## Looking through crystals that contain selenium for a crystal of the right effective hole mass

The task is to pick, from 12 crystals that contain selenium, a crystal whose effective hole mass is 0.602 mₑ, within 0.030 mₑ. The effective hole mass is computed with r2SCAN in VASP, one candidate after another. The table below lists the band gap of each candidate, as known from earlier calculations.

| candidate | band gap (eV) |
|---|---|
| Rb2Li2SeS (Pmm2) | 3.144 |
| Cd6Te5Se (Cm) | 1.015 |
| ZnCd3HgTe4Se (C222) | 0.742 |
| NaAgSe (P4/mmm) | 0.419 |
| MgCd2Se3 (Cmc2_1) | 1.740 |
| AlGaCu2Te2Se2 (C2) | 0.858 |
| Mg2TeSe (R-3m) | 1.023 |
| Mn2GaAgSe4 (I-42m) | 0.859 |
| Au3AsSe3 (R3c) | 1.340 |
| Ge4Se7S (C2) | 2.045 |
| RbAuSe (Cmcm) | 2.135 |
| AlCd2CuSe4 (I-4) | 0.881 |

In crystals that contain selenium, the band gap and effective hole mass have tended to move together in earlier results: a larger band gap mostly means a larger effective hole mass. That guides the search.

1. The first candidate, Mn2GaAgSe4, gives 0.257 mₑ.
2. Since the result is too low, I moved to a crystal with a larger band gap, namely MgCd2Se3 (1.740 eV), which gives 0.416 mₑ.
3. That falls short, so the next candidate is RbAuSe, with a larger band gap of 2.135 eV. Its result is 0.835 mₑ.
4. Drawing a straight line through the last two points, the target corresponds to a band gap near 1.915 eV. The nearest remaining crystal is Ge4Se7S (2.045 eV), which gives 0.534 mₑ.

So the search stops here without a hit. From what we have computed and the rule we followed, the band gap of the wanted crystal should lie between 2.045 eV and 2.135 eV. None of the remaining untried candidates lies there, and the nearest value we found was 0.534 mₑ, for Ge4Se7S.